## LiF (rock salt): band gap as controlled by biaxial strain in the (001) plane

Using PBEsol in VASP 6.6.1, the biaxial strain in the (001) plane was adjusted from run to run to bring the band gap of LiF (rock salt) to 8.859 eV, within 0.020 eV. The available settings are limited to -1.6, -0.8, 0, +0.8 and +1.6 %.

At 0 %, the starting point, the result is 9.087 eV. The value is above the target. With only one point the direction is unclear, so −0.8 % is tried next, giving 9.161 eV. A straight line through the last two runs reaches the target at about +2.46 %. The nearest available setting is +1.6 %, which gives 8.871 eV. That lies close enough to 8.859 eV, and the search stops after three runs.